## How to pick, from crystals that contain gallium, a crystal with a given band gap

This search asks which of 13 crystals that contain gallium reaches a band gap of 1.510 eV, with a tolerance of 0.090 eV. The calculations use PBE in Quantum ESPRESSO 7.5 and treat the candidates one by one.

Before we start, it helps to look at what earlier calculations tell us. The following table gives the volume per atom for each candidate.

| candidate | structure | volume per atom (Å³) |
|---|---|---|
| Y2Sc2GaN5 | I4/mmm | 12.7 |
| Ga3AlN4 | P-43m | 11.5 |
| Sc3GaIn2N6 | P31m | 14.4 |
| AlGa2N3 | P-3m1 | 9.3 |
| Mn2Al2GaSi | P4mm | 14.5 |
| GaInBiP | Pmm2 | 29.7 |
| GaAu3 | Cu3Au type | 17.7 |
| Ga3InCd2O8 | R-3m | 12.5 |
| V4Ga2PN | P-6m2 | 13.3 |
| Ta2GaC | P6_3/mmc | 14.4 |
| Ga2AsP | P3m1 | 22.2 |
| Ga3AlN4 | P3m1 | 11.5 |
| Al3Ga3SbP5 | P3m1 | 22.2 |

For crystals that contain gallium, earlier results suggest that a larger volume per atom usually goes together with a smaller band gap. This gives us a useful hint about which candidate to try next.

To get started, we calculate Ga2AsP and obtain 0.701 eV. The result is too low. Following our rule, we turn to GaAu3, which has a smaller volume per atom of 17.7 Å³, and obtain 0.000 eV. The rule of thumb did not work for GaAu3, whose result lies further from the target. The volume per atom is evidently not the whole story, and we keep searching. Since the result is too low, the next candidate should have a smaller volume per atom. AlGa2N3, at 9.3 Å³, gives 1.447 eV. This crystal therefore meets the target of 1.510 eV within the tolerance, and the search stops after three runs.